**Finding the pressure that gives La2AlGaO6 (P4/mmm) a target mean nearest-neighbour distance**

Which pressure brings the mean nearest-neighbour distance of La2AlGaO6 (P4/mmm) to 2.0332 Å, within 0.0020 Å? The answer is sought with PET-MAD-S 1.6 in UPET 0.3.1. Calculations are available only at the following settings: 0, 2.5, 5 and 7.5 GPa.

Starting at 0 GPa, the run gives 2.0530 Å.

So far the result is too high. It is known that pressure usually brings the atoms closer together. The search therefore continues with 2.5 GPa and obtains 2.0444 Å.

From the last two runs, a linear estimate gives about 5.8 GPa. The closest available setting, 5 GPa, yields 2.0364 Å.

Moving further in the same direction, to 7.5 GPa, gives 2.0287 Å.

Neither 5 GPa nor 7.5 GPa gives a result within the tolerance, although the target of 2.0332 Å falls between them and no setting lies in between. Of the two, 5 GPa comes closer, with 2.0364 Å. A straight line through both results meets the target at roughly 6.0 GPa.